## CdTe (zinc blende): setting the density by way of the share of Cd replaced by Be

Here the task is to find which share of Cd replaced by Be gives CdTe (zinc blende) a density of 5.791 g/cm³, within 0.010 g/cm³, and PBEsol calculations in Quantum ESPRESSO do the work. Now, runs can be done at 0, 25, 75 and 100 %, but not at any other setting.

First we try 100 %. That gives 5.139 g/cm³. An extreme setting was tried first, and its value is too low. The search therefore moves to the remaining side, starting with 75 %, which yields 5.403 g/cm³. Drawing a straight line through the last two points puts the target near 38 %, so we go to 25 %, the closest available setting, and get 5.763 g/cm³. Right direction, not enough distance, so we push on to 0 %, which gives 5.797 g/cm³. This lands close enough to 5.791 g/cm³, so we are done after four runs.

If you want the whole sequence at a glance, every run so far is in the table below, in the order it was made.

```
share replaced (%)  density (g/cm³)
100                           5.139
75                            5.403
25                            5.763
0                             5.797
```